We search 12 films that contain bismuth for one with an ionisation energy of 4.73 eV within 0.10 eV, calculating ionisation energy with PBEsol in VASP 6.6.1 for one candidate at a time. The band gap of the candidates, known from previous calculations, is listed below.

```
candidate	crystal structure	film	band gap (eV)
CuBiS2(010)	Pnma	3.9 Å	0.6
CdBiBrO2(010)	P2_1/m	6.3 Å	2.9
Bi2O3(001)	P-42_1c	8.3 Å	1.8
La2Zn2BiSbO2(100)	–	8 Å, Bi at the surface	0.2
Bi2TeSe(11-20)	R-3m	4.7 Å	0.2
BaAgBi(11-20)	P6_3/mmc	9.8 Å	0.3
Ba2TaBiO6(010)	C2/m	6.0 Å	2.9
Li2LuBiS4(010)	C2/m	9.6 Å	1.2
CaMg2Bi2(0001)	P-3m1	15.2 Å	0.6
MgTiBi2O6(11-20)	R-3	11.3 Å	2.0
In5BiSb4(100)	Imm2	4.7 Å	1.0
BaNaBi(10-10)	P-62m	14.8 Å	0.3
```

Among films that contain bismuth, previous calculations indicate that those with a larger band gap mostly have a higher ionisation energy, which is used to select the next candidate.

Starting with CdBiBrO2(010), the ionisation energy is 5.97 eV. The next candidate, Bi2O3(001), has a smaller band gap of 1.8 eV, chosen because the last result was too high. Its result is 6.29 eV. The value for Bi2O3(001) does not follow the expected dependence on band gap. The search proceeds with the remaining candidates. Since the result is too high, the next candidate has a smaller band gap. CuBiS2(010), with 0.6 eV, gives 4.74 eV. The crystal therefore matches the target of 4.73 eV within tolerance, after three runs.